Calculations with GFN1-xTB, run in tblite 0.8.0, are used to find the pressure at which TiN (rock salt) has a change in volume per atom of −0.6 % to within 0.1 %. Only the following settings can be calculated: 1.5, 3, 4.5 and 6 GPa.

A first run at 4.5 GPa yields −1.8 %. As the value is too low and the direction is not yet known, the next run is at 1.5 GPa. It yields −0.6 %. This is within the tolerance, so the search ends.